## Screening crystals that contain indium for a chosen value of mean nearest-neighbour distance

We search 11 crystals that contain indium for a mean nearest-neighbour distance of 2.5790 Å, within 0.0300 Å, calculating one candidate at a time with r2SCAN in VASP 6.6.1.

What we know beforehand is the mean atomic mass of every candidate, listed here:

<table>
<tr><th>candidate</th><th>structure</th><th>mean atomic mass (u)</th></tr>
<tr><td>MgZn2GaInO6</td><td>Pm</td><td>39.60</td></tr>
<tr><td>GaIn3As3P</td><td>Pmm2</td><td>83.74</td></tr>
<tr><td>GaIn2As3</td><td>I-4m2</td><td>87.35</td></tr>
<tr><td>InCuO</td><td>C2/c</td><td>64.79</td></tr>
<tr><td>InCu2Sn</td><td>Cmmm</td><td>90.16</td></tr>
<tr><td>InHgO</td><td>P4/mmm</td><td>110.47</td></tr>
<tr><td>AlInS3</td><td>R3c</td><td>47.60</td></tr>
<tr><td>Al3InAsP3</td><td>Cm</td><td>45.45</td></tr>
<tr><td>SrIn2As2</td><td>P6_3/mmc</td><td>93.42</td></tr>
<tr><td>In2Te3</td><td>I4_1md</td><td>122.49</td></tr>
<tr><td>GaIn4Sb3As2</td><td>Cm</td><td>104.41</td></tr>
</table>

Within crystals that contain indium, those with a higher mean atomic mass have in earlier results mostly shown a larger mean nearest-neighbour distance, so the mean atomic mass serves as a guide when choosing among the candidates. The first candidate is GaIn3As3P, whose mean nearest-neighbour distance comes out at 2.5115 Å. Since the result is below the target, we turn to a crystal with a higher mean atomic mass, namely InCu2Sn (90.16 u). It gives 2.8897 Å. Taking the last two results as points on a straight line places the target at a mean atomic mass near 84.89 u. With 87.35 u, GaIn2As3 is the nearest remaining candidate. It gives 2.5608 Å. This crystal satisfies the target of 2.5790 Å, which ends the search.